### Biaxial strain in the (100) plane as a handle on the volume per atom of TaWO5 (Amm2)

We look for the biaxial strain in the (100) plane at which TaWO5 (Amm2) has a volume per atom of 14.230 Å³, within 0.050 Å³, using PBEsol in SIESTA. Runs are possible only at the following settings: 0, +1.5, +3 and +4.5 %.

At 0 %, the first result is 13.430 Å³. Because stretching a crystal usually gives it more volume, a value that is too low calls for +3 % next. This run gives 14.203 Å³. The result lies within the tolerance, and the search is done after two runs.